Identifying, among crystals that contain potassium, a crystal of given minimum direct gap

The aim is to identify, among 12 crystals that contain potassium, a crystal whose minimum direct gap is 2.38 eV within 0.07 eV. Candidates are calculated sequentially with PBEsol, using FLEUR. Before these calculations, all structures were relaxed with r2SCAN.

The candidates and their known mean atomic mass are listed below.

| candidate | structure | mean atomic mass (u) |
|---|---|---|
| K2PdCl4 | P4/mmm | 47 |
| KMgBiH6 | P3m1 | 31 |
| K3Sb | P6_3/mmc | 60 |
| K2TaNbO6 | Cm | 45 |
| KMgP | P4/nmm | 31 |
| Rb2KAsF6 | Fm-3m | 40 |
| K2S | antifluorite | 37 |
| K2Mg2SbP | P4mm | 47 |
| KNaNb2O6 | R3m | 34 |
| KTi2BiO6 | Fm-3m | 44 |
| K2PtCl6 | Fm-3m | 54 |
| CsKNb2O6 | R3m | 45 |

Earlier results for crystals that contain potassium show that those with a higher mean atomic mass mostly have a smaller minimum direct gap. This guides the choice of candidates.

The first candidate is Rb2KAsF6, with a calculated minimum direct gap of 4.49 eV. As the result lies above the target, K2PtCl6 is chosen next for its higher mean atomic mass of 54 u. It yields 1.66 eV. The result is too low. The next candidate therefore has a lower mean atomic mass: K2Mg2SbP, at 47 u, which gives 1.14 eV. For K2Mg2SbP, the result departs from the target instead of approaching it. This indicates that the mean atomic mass does not account for everything. The search continues nonetheless. As the result lies below the target, K2TaNbO6 is chosen next for its lower mean atomic mass of 45 u. It yields 2.38 eV. This lies within the tolerance, which identifies this crystal as the one sought.